For YScV2O8 (I-4), which biaxial strain in the (001) plane brings the volume per atom to 10.77 Å³, within 0.02 Å³? We calculate it with PBEsol, using the unnamed plane-wave code. Any run has to use one of -1.5, -0.75, 0, +0.75 and +1.5 %. Settings in between are not available.

Run one, at 0 %: 10.95 Å³. The current value is too high, and stretching a crystal usually gives it more volume. So the next run uses −0.75 %. The result is 10.86 Å³. Drawing a line through the last two points puts the target near −1.50 %. We take −1.5 %, the closest option, and get 10.78 Å³. The result matches 10.77 Å³ within the tolerance, which ends the search after three runs.

The table below lists every run described above, in the order they were made.

| strain (%) | volume per atom (Å³) |
|---|---|
| 0 | 10.95 |
| −0.75 | 10.86 |
| −1.5 | 10.78 |